### Tuning the lattice parameter b of La3Sc2N5 (C2/m) by pressure

Problem: find the pressure at which the lattice parameter b of La3Sc2N5 (C2/m) reaches 3.4405 Å within 0.0030 Å. The lattice parameter b is calculated with PBEsol in VASP 6.6.1. Runs can be performed at 0, 1.5, 3 and 6 GPa, and at no other setting.

Run 1: at 0 GPa, result 3.4677 Å. Present result: too high. Relevant relation: pressure usually shortens the lattice parameters. Next setting: 1.5 GPa. Result at 1.5 GPa: 3.4542 Å. A straight line through the two most recent runs puts the target at roughly 3.0 GPa. The next run uses 3 GPa, the closest possible setting, and yields 3.4410 Å. The result lies within the tolerance, so the search ends here.